Here we search 8 crystals of space group P-3m1 that contain antimony for a lattice parameter c of 7.61 Å within 0.03 Å. We run PBE+D3(BJ) calculations in CP2K, one candidate after the other.

For every candidate we already know the mean atomic mass, as the following table shows.

```
candidate  mean atomic mass (u)
CaZn2Sb2                   82.9
BaCd2Sb2                  121.1
Sb2O3                      58.3
Zn2CdSb2                   97.3
BaMg2Sb2                   85.9
CaCd2Sb2                  101.7
SrZn2Sb2                   92.4
SrCd2Sb2                  111.2
```

We can use what is known about crystals of space group P-3m1 that contain antimony. In earlier results, those with a higher mean atomic mass mostly had a larger lattice parameter c, and we choose the next candidate accordingly.

1. We start with CaZn2Sb2. Its lattice parameter c is 7.34 Å.
2. We fell short, so next comes SrZn2Sb2, whose mean atomic mass of 92.4 u is higher. Its result is 7.63 Å.

This crystal is the one we were looking for, since its result lies within the tolerance of the target.